PBE+D3(BJ) calculations in VASP 6.6.1 are run on 12 crystals of space group Cm, one at a time, until one shows a formation energy of -0.775 eV/atom within 0.030 eV/atom. Known volumes per atom from earlier calculations, one per candidate:

| candidate | volume per atom (Å³) |
|---|---|
| Ge2SeS3 | 26.1 |
| NbPS4 | 17.7 |
| Bi2Sb2TeS5 | 26.0 |
| LaYC2I2 | 25.8 |
| HfSn3S8 | 22.5 |
| In6TeSe3S2 | 29.4 |
| In4As3P | 27.8 |
| ZrHfVTe6 | 27.1 |
| Al2GaSe2S | 23.5 |
| In4Te2SeS | 31.5 |
| Hf4Te3Se5 | 25.9 |
| Al2InBN4 | 10.3 |

The choice follows a trend from earlier results for crystals of space group Cm: where the volume per atom is larger, the formation energy is mostly higher as well.

In6TeSe3S2 is calculated first and gives -0.475 eV/atom. Since the value exceeds the target, we pick HfSn3S8, with a smaller volume per atom of 22.5 Å³. Its result is -0.788 eV/atom. With this result, the crystal fits the target of -0.775 eV/atom, and no further candidates are needed. The search took two runs.